Setting the density of ReMo3S8 (P-6m2) through the strain along [11-20] under uniaxial stress

I search for the strain along [11-20] under uniaxial stress that gives ReMo3S8 (P-6m2) a density of 5.858 g/cm³, within 0.007 g/cm³. The runs use PBE+D3(BJ) in GPAW. Keep in mind that the setup allows -1, 0, +1 and +2 % and nothing else.

My first run is at 0 %. It gives 5.911 g/cm³. At this point the result is too high, and stretching a crystal usually lowers its density. That points to +1 %, and the run there gives 5.873 g/cm³. Since the last step goes the right way without getting there, I try +2 %, further on, and get 5.837 g/cm³. Although 5.858 g/cm³ falls between the results for the neighbouring settings +1 % and +2 %, neither of them comes within the tolerance, so the search ends without a match. Of the two, +1 % comes closest with 5.873 g/cm³, and interpolating linearly between them puts the target near +1.4 %.